# Searching films that contain chlorine for a crystal with a given electron affinity

Target: an electron affinity of 3.28 eV, within 0.09 eV, among 12 films that contain chlorine. Each candidate is calculated with PBE in GPAW, one after the other.

The table below collects the band gap of all candidates, as obtained in earlier calculations.

| candidate | crystal structure | film | band gap (eV) |
|---|---|---|---|
| Rb2TeCl6(111) | Fm-3m | 6.1 Å | 2.76 |
| CsGeBr2Cl(010) | Cm | 16.0 Å | 2.29 |
| BaSrCl4(110) | – | 10 Å, Sr at the surface | 4.56 |
| KCl(110) | CsCl type | 8.1 Å | 4.13 |
| Na4MgTe2Cl2(100) | I4/mmm | 8.8 Å | 1.23 |
| Na3BrCl2(11-20) | P-6m2 | 6.0 Å | 4.00 |
| BaClF(100) | P4/nmm | 6.6 Å | 4.70 |
| Na4AgCl5(100) | Immm | 8.0 Å | 2.51 |
| Na3ScCl6(010) | P2_1/c | 14.4 Å | 3.40 |
| K5Br2Cl3(100) | C2/m | 19.9 Å | 3.76 |
| NaAgBrCl(11-20) | R3m | 6.2 Å | 2.54 |
| Cs2PbCl6(111) | Fm-3m | 6.3 Å | 1.67 |

Earlier results for films that contain chlorine show that those with a larger band gap mostly have a smaller electron affinity. The search uses this to choose the next candidate.

The first candidate is KCl(110), with an electron affinity of 1.39 eV. The result is too low, so the next candidate has a smaller band gap: Na4AgCl5(100), with 2.51 eV. It gives 3.12 eV. Linear estimate from the last two results: a band gap of about 2.36 eV. Nearest candidate left: CsGeBr2Cl(010), with 2.29 eV, giving 3.41 eV. The search ends without a match. Based on the results so far and the rule that guided the search, the wanted crystal should have a band gap between 2.29 eV and 2.51 eV, but none of the untried candidates falls in this range. The closest result came from CsGeBr2Cl(010), with 3.41 eV.